For GaAlN2 (P3m1), the band gap depends on the strain along [1-100] under uniaxial stress. The aim is to find the setting that gives 4.183 eV within a tolerance of 0.005 eV, and HSE06@PBE calculations in GPAW are used for this. The calculations were performed on structures previously relaxed with PBEsol. It is assumed that runs are possible at 0, +0.5, +1 and +1.5 % and at no other settings.

First, the calculation is carried out at +1.5 %. The result is 4.113 eV. A result that is too low was obtained at the extreme setting used first. Hence only the settings on the remaining side need be considered. With +0.5 %, the value 4.185 eV is found. Since this lies within the tolerance, no further run is needed. Interpolation between the calculated points places exactly 4.183 eV at roughly +0.528 %.